# Adjusting share of In replaced by Sc to reach a target density in In2O3 (C2/m)

Calculations with SevenNet-0 in SevenNet are used to find at which share of In replaced by Sc the density of In2O3 (C2/m) equals 4.7 g/cm³, within 0.2 g/cm³. Calculations are available only at 0, 33.3, 66.7, 83.3 and 100 %.

A first run at 0 % yields 7.2 g/cm³. The search began at the end of the range of settings, where the result came out too high. This leaves settings on one side only. With 33.3 % the calculation gives 6.2 g/cm³.

On a straight line through the last two runs, the target falls at roughly 83 %. The next run is therefore at 83.3 %, which gives 4.6 g/cm³. The target is reached within the tolerance, and the search finishes here.